How the strain along [110] under uniaxial stress can be chosen to give SiO2 (rutile) a set minimum direct gap

For SiO2 (rutile), we look for the strain along [110] under uniaxial stress that brings the minimum direct gap to 5.24 eV, allowing a deviation of 0.02 eV, and we do so by running PBE calculations in Quantum ESPRESSO 7.5. In answering this, we are restricted to the settings at which a run can be made, namely -2, -1, 0, +1 and +2 %.

The search opens with a run at +2 %, which gives 4.91 eV. The first run was made at one end of the range of settings, and its value came out too low. Only settings on one side of it are left to try, so we turn next to 0 %, which gives 5.08 eV. If we draw a straight line through the last two results, it meets the target at roughly -1.9 %. We therefore run at -2 %, the closest setting available, and obtain 5.23 eV. This meets the target of 5.24 eV within the tolerance, which brings the search to an end.